The target was a Poisson's ratio of 0.413 for HfSiC2 (P-4m2), with a tolerance of 0.002, and the setting to find was the biaxial strain in the (001) plane. All runs used PBEsol in Quantum ESPRESSO. The calculations could only be run at -0.75, 0, +0.75 and +1.5 %.

At 0 %, the first result was 0.397. The result fell short of the target, and I did not yet know which way to go, so I ran −0.75 % next to find out. It gave 0.412. With that run inside the tolerance, the search was complete after two runs.